At which share of Ga replaced by In does the lattice parameter a of AlGa3O6 (R3) come to 4.9892 Å, within 0.0200 Å? Calculations with PBE in Quantum ESPRESSO answer this. Runs are available only at the following settings: 0, 33.3, 66.7 and 100 %.

The first calculation is done at 66.7 % and comes out at 5.2577 Å. Since the result lies above the target and one run says nothing about the trend, a second run is made at 100 %. It yields 5.3871 Å.

Wrong direction. Switching to the other side, the run at 33.3 % gives 5.1139 Å. From a straight line through the two latest results, the target should be reached at roughly 3 %. At 0 %, the nearest setting available, the result is 4.9902 Å. That is within the tolerance of the target, so the search ends after four runs in total.